For HfSi4GeN8 (Pm), the biaxial strain in the (001) plane is to be found at which the effective electron mass comes to 1.065 mₑ ± 0.020 mₑ. Each setting is calculated with PBEsol in the unnamed code. Calculations are available only at the following settings: -1.2, 0, +1.2 and +2.4 %.

Starting at +1.2 %, the result is 0.779 mₑ. The value lies below the target, and a single point does not tell the direction, so we try 0 % next and obtain 0.906 mₑ. Assuming a straight-line dependence through the last two runs, the target would be met at about -1.5 %. At -1.2 %, the nearest available setting, the result is 1.067 mₑ. The deviation from the target is now within the tolerance. The search therefore ends after three runs.